Among 13 films that contain chlorine, the one with an electron affinity of 1.218 eV, within 0.100 eV, is sought. Candidates are calculated one after another with r2SCAN, using VASP.

Earlier calculations give the following values of band gap for the candidates.

<table>
<tr><th>candidate</th><th>crystal structure</th><th>film</th><th>band gap (eV)</th></tr>
<tr><td>AgCl(001)</td><td>rock salt</td><td>5.4 Å</td><td>1.876</td></tr>
<tr><td>PbClF(11-20)</td><td>P6_3/mmc</td><td>4.3 Å</td><td>4.522</td></tr>
<tr><td>BaClF(100)</td><td>P4/nmm</td><td>6.5 Å</td><td>5.338</td></tr>
<tr><td>CsICl2(10-10)</td><td>R-3m</td><td>7.2 Å</td><td>2.511</td></tr>
<tr><td>YH2Cl(11-20)</td><td>P6/mmm</td><td>7.6 Å</td><td>2.312</td></tr>
<tr><td>CsGeBr2Cl(010)</td><td>Cm</td><td>8.0 Å</td><td>3.479</td></tr>
<tr><td>InCl(100)</td><td>Cmcm</td><td>6.4 Å</td><td>2.066</td></tr>
<tr><td>BaCl2(001)</td><td>Pnma</td><td>14.0 Å</td><td>5.802</td></tr>
<tr><td>ThCl4(110)</td><td>I4_1/amd</td><td>9.0 Å</td><td>4.130</td></tr>
<tr><td>CsCl(001)</td><td>rock salt</td><td>10.6 Å</td><td>5.371</td></tr>
<tr><td>SrCl2(100)</td><td>Pnnm</td><td>9.9 Å</td><td>5.743</td></tr>
<tr><td>TlCl(001)</td><td>rock salt</td><td>19.0 Å</td><td>3.205</td></tr>
<tr><td>KClO3(010)</td><td>P2_1/m</td><td>14.0 Å</td><td>5.724</td></tr>
</table>

In selecting candidates, use was made of the observation that films that contain chlorine with a larger band gap mostly have a smaller electron affinity, according to earlier results.

The first candidate is SrCl2(100), with a calculated electron affinity of 2.025 eV. The result lies above the target, so BaCl2(001), whose band gap is larger at 5.802 eV, is calculated next. It yields 1.164 eV. Its value lies within the tolerance, and it is thus the crystal sought.